At which pressure does the minimum direct gap of Zr2HfGeO8 (P-4m2) come to 1.38 eV, within 0.01 eV? We answered this with PBEsol calculations in VASP 6.6.1. Only 0, 4, 8, 12 and 16 GPa are available as settings for the runs.

The first run, at 0 GPa, gives 1.11 eV. Since the first run used an extreme setting and came out too low, the search could only continue in one direction. 8 GPa was next and gave 1.25 eV. A straight line through the last two runs points to about 15.4 GPa. The run at 16 GPa, the nearest setting, gives 1.38 eV. This lies within the tolerance, which ends the search after three runs.